**Screening aluminium vacancies for a target defect formation energy**

This section searches 10 aluminium vacancies for a defect formation energy of 9.43 eV, with a tolerance of 0.40 eV. The defect formation energy is calculated for each candidate in turn, with r2SCAN in the unnamed code. Earlier calculations give the outward shift of the neighbours of each candidate, as listed below.

```
candidate    crystal structure                                                                   defect  mean outward shift of neighbours (Å)
AlGa2N3                   Imm2                                             Al vacancy, cell of 29 atoms                                 0.218
TaNbAl2O8                   Cm                               Al vacancy (site 1 of 2), cell of 35 atoms                                 0.145
TaAlCu                    Amm2               Al vacancy (next to 2 Al, 4 Cu and 6 Ta), cell of 35 atoms                                -0.040
Al2Ga2SnO8                C2/m                                             Al vacancy, cell of 38 atoms                                 0.150
ThAl2                   P6/mmm                                             Al vacancy, cell of 35 atoms                                -0.150
Ti3AlN4                   P3m1                                             Al vacancy, cell of 31 atoms                                 0.352
Al4CoCu2Ir                Cmm2                               Al vacancy (site 3 of 3), cell of 31 atoms                                -0.027
AlGaSbP                    R3m  Al vacancy, −2.25% biaxial strain in the (0001) plane, cell of 27 atoms                                -0.346
Al4Ga2Sb5As               P3m1                               Al vacancy (site 2 of 4), cell of 35 atoms                                -0.254
Al6CoRh2Ru3               Cmmm                              Al vacancy (14-fold site), cell of 35 atoms                                -0.023
```

The choice is guided by a trend seen in earlier results for aluminium vacancies: those with a larger outward shift of the neighbours mostly show a higher defect formation energy. For the first candidate, the Al vacancy in Al4CoCu2Ir, the result is 2.94 eV. Since the value is too low, the search turns to a larger outward shift of the neighbours, choosing the Al vacancy in AlGa2N3 (0.218 Å). It gives 9.40 eV. This is the crystal the search was looking for, found after two runs.